For Si3Ge3SnC (Cm), we look for the biaxial strain in the (001) plane that gives a density of 4.55 g/cm³, to within 0.01 g/cm³. Each run is a GFN1-xTB calculation in tblite. We can carry out runs at -2.25, -1.5, -0.75 and 0 % and at no other settings.

Starting at -0.75 %, we find 4.49 g/cm³. So far the value is too low. Physics gives a clear hint here: stretching a crystal usually lowers its density. Following that hint, we move to -2.25 % and obtain 4.55 g/cm³. This is within the tolerance, and the search ends here after two runs.